**Finding the strain along [11-20] under uniaxial stress at which GaIn4Sb5 (R3m) reaches a set uniaxial stress**

This search finds the strain along [11-20] under uniaxial stress that gives GaIn4Sb5 (R3m) a uniaxial stress of -0.400 GPa, within 0.050 GPa. Each run is a PBE calculation in VASP. Only the settings -1, -0.5, +0.5 and +1 % can be computed.

A first calculation at -0.5 % returns -0.265 GPa.

The current value is too high, and more stretching needs more tensile stress. This points to -1 % as the next setting. It gives -0.533 GPa. The search ends without a match. The neighbouring settings -1 % and -0.5 % give results on either side of -0.400 GPa, both outside the tolerance. -1 % comes closest, with -0.533 GPa. Linear interpolation puts the target at about -0.75 %.